### Finding a target mean nearest-neighbour distance among crystals that contain oxygen

Which of these 15 crystals that contain oxygen reaches a mean nearest-neighbour distance of 2.0725 Å within 0.0200 Å? Running them in turn with PET-OMat-S in UPET 0.3.1.

Mean atomic mass for all candidates, known beforehand:

```
candidate         structure  mean atomic mass (u)
ScHO2                  Pa-3                  19.5
W3MoO12                  P4                  52.5
Sr2FeTeO6             Fm-3m                  45.5
GdBi2IO4             P4/mmm                  95.8
TaFeO4                 Cmcm                  50.1
BeO                wurtzite                  12.5
MgZrO3     cubic perovskite                  32.7
Ge2PNO                   Cc                  41.2
NaMnAsO4               Pnma                  31.0
ScGaIn2O6             P-6m2                  44.0
MoPbO4                 Cmmm                  61.2
ScAl2GaO6             P-3m1                  26.5
MgSiO3                 C2/c                  20.1
ZrHf3O8                Pmm2                  62.9
TiMnO3                  R-3                  30.2
```

We pick using a trend seen before in crystals that contain oxygen. Those with a higher mean atomic mass mostly have a larger mean nearest-neighbour distance. The trend is not assumed beyond crystals that contain oxygen. TaFeO4 first. Result: 1.8801 Å. Under target, so higher mean atomic mass next. Candidate ZrHf3O8, mean atomic mass 62.9 u. Result: 2.0632 Å. This crystal is the one we wanted. Search done after two runs.